The aim is to find, among 11 crystals of two elements, a crystal whose Debye temperature is 516 K within 10 K. Each candidate is calculated in turn with HSE06 in the unnamed plane-wave code. Earlier calculations supply the volume per atom for all candidates, which are listed here.

```
candidate     structure  volume per atom (Å³)
NiSi               Pnma                  11.8
V2Al             I4/mmm                  13.9
NbGe2            I4/mmm                  16.1
Y2S3              P-3m1                  23.3
Al3Rh5             Cmmm                  13.4
Ti2In          P6_3/mmc                  18.3
VMo7             P4/mmm                  15.1
Al5Mo               R32                  15.2
TaN             WC type                  10.7
K2O        antifluorite                  21.8
Pt4Mo              I4/m                  15.0
```

For crystals of two elements, earlier results show that the Debye temperature is mostly lower when the volume per atom is larger, so the next candidate is chosen with that in mind.

The first calculation, for K2O, gives 290 K. That is too low, so a crystal with a smaller volume per atom comes next: Al5Mo, with 15.2 Å³. It gives 634 K. By a straight line through the last two results, the target lies at a volume per atom of roughly 17.5 Å³. Next is Ti2In (18.3 Å³), with a result of 402 K. The last two results, joined by a straight line, suggest a volume per atom of about 16.8 Å³. Among the remaining crystals, NbGe2 at 16.1 Å³ is closest. It gives 521 K. Its result matches the target of 516 K within the tolerance, and the search stops after four runs.